The question here was which of the 9 crystals of space group Imm2 that contain sulfur reaches a band gap of 3.0 eV to within 0.1 eV. I used mBJ in VASP 6.6.1 and calculated the candidates one after the other. Before these calculations, I had relaxed the crystal structures with r2SCAN. For every candidate the mean atomic mass was known beforehand, as shown in the table.

| candidate | mean atomic mass (u) |
|---|---|
| Cd2HgSeS2 | 94.75 |
| ScGeBiTe2S2 | 92.27 |
| In4Cu4Se7S | 81.15 |
| Zn3Se2S | 64.36 |
| Zn2HgSe2S | 86.89 |
| Zn7SeS6 | 52.07 |
| Na2Bi2SO3 | 68.00 |
| GaSbTeS2 | 76.64 |
| GeBi2Te2S2 | 115.70 |

Earlier results for crystals of space group Imm2 that contain sulfur show that those with a higher mean atomic mass mostly have a smaller band gap. I used this to guide my choice.

1. The first candidate I calculated was Na2Bi2SO3, and its band gap came out as 2.5 eV.
2. Since the result was below the target, I moved to a lower mean atomic mass and tried Zn3Se2S (64.36 u), which gave 3.0 eV.

That meets the target of 3.0 eV within the tolerance, so this is the crystal I wanted, found after two runs.